The question was at which strain along [100] under uniaxial stress the transverse strain of Al2SbP (P-4m2) reaches 0.55 %, within 0.06 %. We answered it with PBE+D3 calculations in VASP 6.6.1. Calculations could be set up at -2.4, -1.2, +1.2 and +2.4 % and at no other settings.

We started at +2.4 %, which gave -0.61 %.

Because a crystal that is stretched in one direction usually shrinks across it and the last result was too low, the next setting followed directly: +1.2 %. Its run gave -0.30 %.

A linear estimate from the last two runs gave about -2.1 %. At -2.4 %, the nearest available setting, the result was 0.59 %.

It lay within the tolerance, and the search stopped there.